We ask at which biaxial strain in the (10-10) plane the density of Zr5CN4 (R-3m) reaches 7.332 g/cm³, within 0.010 g/cm³, and answer with PBEsol calculations in Quantum ESPRESSO 7.5. Runs are available at -0.8, 0, +0.8 and +1.6 % and at no other setting.

We start at 0 % and obtain 7.262 g/cm³.

It is known that stretching a crystal usually lowers its density. As the present result is too low, the search continues with -0.8 % and finds 7.336 g/cm³.

The value is close enough to the target, so the search concludes after two runs.